This section determines the share of Ca replaced by Cd at which CaF2 (fluorite) has a lattice parameter a of 5.5144 Å, within 0.0009 Å, using PET-OMat-S in UPET 0.3.1. Only the following settings are available for the runs: 0, 25, 50, 75 and 100 %.

Starting at 0 %, the calculation yields 5.5171 Å. Because the opening run already used the outermost setting and came out too high, the search could move in one direction only. The next run used 50 %, with the result 5.5060 Å. The results at 0 % and 50 % lie on either side of the target. The run at 25 % in between yields 5.5126 Å. Although 5.5144 Å lies between the results for 0 % and 25 %, two neighbouring settings, neither is within the tolerance, and the search stops without a match. The nearer is 25 %, giving 5.5126 Å. Linear interpolation between them reaches the target at about 15 %.